Biaxial strain in the (110) plane required for a given density of SnO2 (rutile)

Target: a density of 7.186 g/cm³ for SnO2 (rutile), within 0.020 g/cm³. Variable: biaxial strain in the (110) plane. Method: rigid-ion Morse in LAMMPS 22 Jul 2025. Only the settings -2, -1, 0, +1 and +2 % are accessible to the calculations.

The search starts at 0 %, which gives 6.971 g/cm³.

The current value is too low. Since stretching a crystal usually lowers its density, the next run moves to −1 %, which gives 7.080 g/cm³.

A straight line through the two latest results gives about −2.0 %. The nearest setting that can be used is −2 %. It gives 7.191 g/cm³.

This meets the target of 7.186 g/cm³ within the tolerance, and the search is complete after three runs.